The question is at which share of P replaced by N the bulk modulus of InP (zinc blende) reaches 97.1 GPa, within 3.0 GPa. Calculations with PET-OMAD-S in UPET answer it. Each run must use one of the settings 0, 25, 50, 75 and 100 %.

Starting at 25 % gives a value of 76.5 GPa. This falls short of the target. A second setting is tried to see the trend. At 0 % the result is 63.4 GPa. A straight line through the last two runs reaches the target at about 64 %. The nearest available setting is 75 %. It gives 107.2 GPa. A straight line through the two latest points reaches the target at roughly 58 %. The setting 50 % comes closest. The run there gives 91.2 GPa. The results for 50 % and 75 % straddle 97.1 GPa. The two settings are neighbours, so no setting lies between them. Neither result is close enough. The closest setting is 50 %, with a value of 91.2 GPa. The target would be reached at about 59 % on a straight line.

The runs are summarized below. The rows follow the sequence of calculations.

| share replaced (%) | bulk modulus (GPa) |
|---|---|
| 25 | 76.5 |
| 0 | 63.4 |
| 75 | 107.2 |
| 50 | 91.2 |